### The bulk modulus of crystals of space group F-43m that contain silicon and a search for a chosen value

I tried to identify which of 8 crystals of space group F-43m that contain silicon has a bulk modulus matching 214.1 GPa within 4.0 GPa. For this I ran SevenNet-l3i5 calculations in SevenNet, one candidate at a time. The following table shows the formation energy of the candidates, as known from earlier calculations.

```
candidate  formation energy (eV/atom)
TiSiO4                         -2.905
SiCO4                          -1.699
ZrSiO4                         -2.976
HfSiO4                         -3.069
CsKSiF6                        -3.181
Zn4SiSnO8                      -1.636
ZnCoRuSi                       -0.313
SnSiO4                         -1.980
```

Since earlier results for crystals of space group F-43m that contain silicon show that a higher formation energy mostly means a higher bulk modulus, I used the formation energy to decide where to look next.

1. The first candidate I calculated was Zn4SiSnO8, and its bulk modulus came out as 154.2 GPa.
2. This was too low, so I chose a crystal with a higher formation energy next: ZnCoRuSi, whose formation energy is -0.313 eV/atom. It gave 211.3 GPa.

So this is the crystal I was searching for, and I stopped at this point.